**Screening films that contain bismuth for a target surface energy**

Candidates: 15 films that contain bismuth. Target surface energy 0.11 J/m² ± 0.02 J/m². One calculation per candidate, SevenNet-l3i5, SevenNet. From earlier calculations, mean nearest-neighbour distance is already available for each candidate:

| candidate | crystal structure | film | mean nearest-neighbour distance (Å) |
|---|---|---|---|
| NaBi(101) | P4/mmm | 16.9 Å | 3.2863 |
| GaNi2Bi(010) | Pmc2_1 | 18.0 Å | 2.4701 |
| La2BiO2(100) | I4/mmm | 4.1 Å | 2.4928 |
| GaCu2Bi(11-20) | P-6m2 | 4.1 Å | 2.4079 |
| Na3Bi(0001) | P6_3/mmc | 4.8 Å | 3.1469 |
| Ga5BiSb4(11-20) | R3m | 4.4 Å | 2.6602 |
| NaBiTe2(11-20) | R-3m | 4.5 Å | 2.9394 |
| PdBi2(001) | C2/m | 22.4 Å | 2.8413 |
| Bi2SeO2(101) | I4/mmm | 7.4 Å | 2.3493 |
| In2Ni3Bi2(001) | C2/m | 5.2 Å | 2.5693 |
| CuBi2(101) | I4/mcm | 11.0 Å | 2.7369 |
| K2BiSbTe4(010) | C2/m | 4.5 Å | 3.0201 |
| GaInBi2(001) | P4_2/nmc | 19.7 Å | 3.0141 |
| AlBiO3(11-20) | R3c | 10.8 Å | 1.9525 |
| BaCd2BiSb(11-20) | P3m1 | 9.9 Å | 3.0492 |

Earlier results for films that contain bismuth show that a larger mean nearest-neighbour distance mostly goes with a lower surface energy. This guides the choice of candidates here.

Began with NaBiTe2(11-20), which gives 0.16 J/m². Above target, so larger mean nearest-neighbour distance next: GaInBi2(001), mean nearest-neighbour distance 3.0141 Å, gives 0.12 J/m². This crystal fits. No further candidates checked.